Here the question was which of 9 crystals that contain arsenic reaches an effective electron mass of 0.82 mₑ, to within 0.02 mₑ. The candidates were done one after another with PBEsol in GPAW with local orbitals. The structures were not relaxed with the same method. That step had been done with r2SCAN beforehand. Earlier calculations give the band gap for every candidate, listed here:

```
candidate       structure  band gap (eV)
Be2SiGeAs2P2           P1           0.67
Be2SiGeAsP3            P1           0.73
Be2SiSnSbAs3           P1           0.31
Be2SiGeAs3P            P1           0.63
Be2SiGeAs4            I-4           0.60
GaAsS4                I-4           1.70
Be2SiSnAs4            I-4           0.65
BAs           zinc blende           1.17
InAsS4                I-4           1.84
```

A helpful pattern from earlier work on crystals that contain arsenic is that those with a larger band gap mostly have a larger effective electron mass. We can use that to decide which candidate to try.

I started with Be2SiGeAs3P, which gives 0.30 mₑ. That is too low, so the next candidate should have a larger band gap: InAsS4, with a band gap of 1.84 eV. It gives 0.92 mₑ. The last two results, joined by a straight line, reach the target at a band gap near 1.64 eV. GaAsS4 is the nearest remaining candidate, at 1.70 eV, and comes out at 0.83 mₑ. That is close enough to 0.82 mₑ, so the search stops with this crystal.